The question for this part of the work was which of 14 crystals of space group P-43m reaches a bulk modulus of 82.51 GPa, within 10.00 GPa. We answered it with PET-OMAD-S calculations in UPET 0.3.1, one candidate after another. The mean nearest-neighbour distance of each candidate is known from earlier calculations and is listed in the table below.

```
candidate    mean nearest-neighbour distance (Å)
SnC7                                       1.704
Zn4SO3                                     2.033
Ga4P3N                                     2.151
GeC7                                       1.643
In3BN4                                     1.824
Cu4IBr3                                    2.447
Mg4Ag4Bi3Sb                                2.838
Mg4Ag3AuSb4                                2.777
SiC7                                       1.625
Cs4SnTe4                                   3.188
Ga3BN4                                     1.746
Cd4SeS3                                    2.541
Ga4SbP3                                    2.409
Zn4Se3O                                    2.188
```

For crystals of space group P-43m, previous results indicate that the bulk modulus tends to be lower where the mean nearest-neighbour distance is larger, and the choice of the next candidate followed this trend.

Our starting point was Mg4Ag3AuSb4, for which the calculation gave 63.63 GPa. Since the value lay below the target, the next candidate was Cd4SeS3, which has a smaller mean nearest-neighbour distance of 2.541 Å, and its calculation returned 57.86 GPa. The value for Cd4SeS3 went the wrong way, contrary to the rule we had assumed, so other influences besides the mean nearest-neighbour distance must play a part. We kept searching. With the value below the target, we moved to Cu4IBr3, whose mean nearest-neighbour distance of 2.447 Å is smaller, and found 52.19 GPa. The result for Cu4IBr3 moved away from the target, contrary to the rule of thumb, so the mean nearest-neighbour distance is evidently not all that counts. We continued the search from there. Since the value lay below the target, the next candidate was Ga4SbP3, which has a smaller mean nearest-neighbour distance of 2.409 Å, and its calculation returned 69.41 GPa. The result was too low. We therefore chose a candidate with a smaller mean nearest-neighbour distance, Zn4Se3O with 2.188 Å, and obtained 77.73 GPa. This is the crystal that was sought, so the search ended here after five runs.